To find the number of layers that brings the electron affinity of BN (Fmm2) to 1.57 eV within 0.05 eV, runs with LDA in GPAW are made at several settings. Structural relaxation preceded these calculations and was done with rev-vdW-DF2. Runs could be performed at 1, 2, 3 and 5 layers and at no other settings.

To begin with, a run at 3 layers gives 2.35 eV. Since the value is too high and a single run gives no direction, a second one follows at 1 layer, yielding 1.57 eV. This meets the target: at 1 layer the value is 1.57 eV, after two runs in all.